Target: lattice parameter a of 5.0561 Å for Sc3AlO6 (R3), within 0.0100 Å. Setting to vary: share of Sc replaced by Ga. Calculations with MACE-MPA-0 in MACE. Settings are limited to 0, 33.3, 66.7 and 100 %. Other values cannot be run.

At 33.3 % the value is 5.1596 Å.

Too high. One run does not show which way to go. Second run at 0 %: 5.2259 Å.

A line through the last two points hits the target near 85 %. Closest option is 100 %. Got 4.9826 Å.

From a straight line through the last two results: about 70 %. Nearest setting, 66.7 %, gives 5.0615 Å.

The result is within the tolerance. The search is finished after four runs.